## Selecting from crystals that contain aluminium by band gap

Among 11 crystals that contain aluminium, we look for one with a band gap of 3.509 eV, within 0.100 eV. The band gap is calculated with HSE06@PBE using GPAW 26.7.0, for one candidate after another. The crystal structures were relaxed beforehand with PBE, a different method from the one used for these values. The following table lists the candidates together with their mean atomic mass, which is already known.

| candidate | structure | mean atomic mass (u) |
|---|---|---|
| Y3Al3Ga2N8 | P3m1 | 37.45 |
| La2YAl3O9 | Cmmm | 39.44 |
| LaAl2BiO6 | P4/mmm | 49.78 |
| AlN | rock salt | 20.49 |
| Al2InN3 | Cmc2_1 | 35.13 |
| AlGa3In2As3P3 | P1 | 65.29 |
| Al3Sb2As | I-4m2 | 66.56 |
| Al2S3 | C2/m | 30.03 |
| Al5Ga2As6P | Cm | 53.92 |
| AlGa7SbP7 | Cm | 53.35 |
| AlGa3As2P2 | Cm | 55.99 |

Earlier results for crystals that contain aluminium show that those with a higher mean atomic mass mostly have a smaller band gap, and this guides the choice of candidates.

1. We begin with AlN. Its band gap comes out as 5.808 eV.
2. This is too high, so a crystal with a higher mean atomic mass comes next: La2YAl3O9, with 39.44 u. It gives 4.949 eV.
3. This is above the target. A higher mean atomic mass should help. AlGa7SbP7 has a mean atomic mass of 53.35 u, and its result is 0.990 eV.
4. A straight line through the last two results puts the target at a mean atomic mass of about 44.50 u. Of the remaining candidates, LaAl2BiO6 comes nearest, with 49.78 u, and gives 4.337 eV.

After four runs, it is worth taking stock. The rule behind the search, together with the values computed so far, places the wanted mean atomic mass between 49.78 u and 53.35 u. None of the candidates left to try has a value in that interval, so the search stops at this point. Of the crystals computed, LaAl2BiO6 came closest, at 4.337 eV.